Which of 12 crystals that contain zirconium has a bulk modulus of 118.93 GPa, within 6.00 GPa? I calculate the bulk modulus candidate by candidate with PET-OMat-S in UPET 0.3.1. Before starting, I collect the known formation energy of each candidate from earlier calculations in a table.

```
candidate           formation energy (eV/atom)
ZrHfSi3Ge (Cm)                          -0.573
ZrHfSi3 (Cc)                            -0.574
ZrTa4C5 (C2/m)                          -0.721
ZrAgGe (I4/mmm)                         -0.470
ZrNbCN (Pmmm)                           -1.081
Zr2TiTaN4 (P4/mmm)                      -1.552
ZrHf4C5 (I4/mmm)                        -0.986
Sc5ZrGaTe2 (Amm2)                       -0.701
ZrTaC2 (P-3m1)                          -0.791
ZrCo6Si6 (P6/mmm)                       -0.598
ZrAg3B2 (P6/mmm)                         0.560
ZrSi3Ge2C2 (Pm)                         -0.027
```

Among crystals that contain zirconium, a higher formation energy has mostly gone with a lower bulk modulus in earlier results. I let this guide my choice. For the first candidate, Zr2TiTaN4, the result is 266.69 GPa. The value is above the target. I move to ZrHfSi3Ge, whose formation energy is higher (-0.573 eV/atom), and obtain 116.86 GPa. With this crystal the target is met, and I end the search after two runs.